I want to know at what strain along [0001] under uniaxial stress the volume per atom of WMoN2 (P-3m1) comes to 10.294 Å³, within 0.004 Å³, and I determine this from optB88-vdW calculations run in SIESTA 5.4.2. For this check, calculations are possible at -1, -0.5, 0, +0.5 and +1 % only, and I cannot add intermediate settings.

The first run, at 0 %, gives 10.252 Å³. It is known that stretching a crystal usually gives it more volume. The value I have is too low, so I stepped to +0.5 % on the appropriate side and obtained 10.274 Å³. The straight line through the last two results meets the target at about +0.95 %. At +1 %, the closest setting, the result is 10.296 Å³. This is close enough to the target of 10.294 Å³, and the search ends after three runs.